We wish to identify which of 11 crystals of the NiAs type comes within 0.6 Å³ of a volume per atom of 23.5 Å³. Each candidate is calculated separately in VASP with revTPSS.

For every candidate the mean atomic mass is already known, as listed in the following table.

| candidate | mean atomic mass (u) |
|---|---|
| AgSn | 113.3 |
| AlAs | 51.0 |
| SiGe | 50.4 |
| GaN | 41.9 |
| CdSe | 95.7 |
| InSb | 118.3 |
| SiC | 20.0 |
| ZnPt | 130.2 |
| InP | 72.9 |
| FeS | 44.0 |
| AlN | 20.5 |

To choose among the candidates, we can draw on earlier results for crystals of the NiAs type. In these, crystals with a higher mean atomic mass mostly have a larger volume per atom.

Our starting candidate is SiGe, whose volume per atom is found to be 17.6 Å³.

This is too low, so we next choose a crystal with a higher mean atomic mass: InP, whose mean atomic mass is 72.9 u. It gives 20.9 Å³.

The last two results define a straight line, which reaches the target at a mean atomic mass of approximately 90.6 u. The remaining candidate nearest to this is CdSe, with 95.7 u, and it gives 23.2 Å³.

With this result we have found the crystal we were looking for, and no further candidates need to be examined.